There are 8 crystals that contain phosphorus to choose from, and the aim is a Debye temperature of 527 K, within 6 K. Each candidate's Debye temperature is computed separately at the PET-OMat-S level in UPET 0.3.1. The table below gives the mean atomic mass of each candidate, which is known in advance.

| candidate | structure | mean atomic mass (u) |
|---|---|---|
| Ti4P2IBr | P-6m2 | 57.53 |
| Ca2PCl | R-3m | 36.65 |
| Al3GaInP5 | R3m | 42.04 |
| Sc4As3P | Pm-3m | 54.45 |
| NbMnP2 | P-3m1 | 52.45 |
| In4BiSb2P | Pmm2 | 117.84 |
| MgAs3P | Pc | 56.01 |
| Hf3Ru3BiP2 | P-6 | 123.29 |

The choice is guided by earlier results for crystals that contain phosphorus, in which the Debye temperature is mostly lower where the mean atomic mass is higher.

For Hf3Ru3BiP2, the first crystal calculated, the Debye temperature is 297 K. The next candidate, NbMnP2, has a lower mean atomic mass, namely 52.45 u, since the last result was too low. Its value is 526 K. The target of 527 K is matched to within the tolerance, and the search among the crystals stops here.